Which share of Al replaced by Ga brings the density of Al2Au (antifluorite) to 7.440 g/cm³ within 0.090 g/cm³? MACE-MPA-0 runs in MACE decide it. The settings are limited to 0, 37.5, 50, 75 and 100 %.

At 50 % the result is 8.540 g/cm³.

Too high, and the direction is not yet known, so a second run at 37.5 %: 8.283 g/cm³.

Moving further the same way, to 0 %: 7.489 g/cm³.

This is within tolerance, and the search ends after three runs.

All runs above are tabulated here in order of execution.

```json
[
  {"share replaced (%)": 50, "density (g/cm³)": 8.540},
  {"share replaced (%)": 37.5, "density (g/cm³)": 8.283},
  {"share replaced (%)": 0, "density (g/cm³)": 7.489}
]
```